**Finding the pressure that gives BaClF (P4/nmm) the wanted lattice parameter a**

Which pressure gives BaClF (P4/nmm) a lattice parameter a of 4.4022 Å, within 0.0060 Å? Calculations with r2SCAN in VASP settle this. Only 0, 1.5, 3 and 4.5 GPa are available as settings for the runs.

Starting at 1.5 GPa, we obtain 4.3568 Å.
So far the result is too low. We know that pressure usually shortens the lattice parameters, so the next run uses 0 GPa and gives 4.4001 Å.
That is close enough to the target of 4.4022 Å, and the search ends.